# Using the share of Ge replaced by Sn to reach a given shear modulus for SiGe3O8 (C2/m)

We look for the share of Ge replaced by Sn that brings the shear modulus of SiGe3O8 (C2/m) to 114 GPa, with a tolerance of 2 GPa, using SevenNet-l3i5+D3(BJ) calculations in SevenNet. The set of available settings is limited to 0, 33.3, 66.7 and 100 %.

The first run, at 0 %, gives 141 GPa. At the extreme setting the value is too high. With no setting further out to try, the search has to continue on the opposite side, and 33.3 % is the next candidate. Its result is 129 GPa. A linear estimate from the last two runs puts the target at about 75 %. The nearest setting we can use is 66.7 %, giving 115 GPa. As this falls within the tolerance, we stop the search, having made three runs in total.